Tuning the density of Ti3VC2N2 (R-3m) by share of Ti replaced by Zr

Target: a density of 5.873 g/cm³ for Ti3VC2N2 (R-3m), within 0.070 g/cm³. I vary the share of Ti replaced by Zr and calculate with PBE, using VASP 6.6.1. My choice is limited to 0, 33.3, 50, 83.3 and 100 %.

The first run, at 83.3 %, gives 6.532 g/cm³.
The value is too high, and one run gives no direction. Second run at 33.3 %: 5.848 g/cm³.
This is close enough to 5.873 g/cm³. The search ends after two runs.
If interpolated between runs, 5.873 g/cm³ falls at about 35.1 %.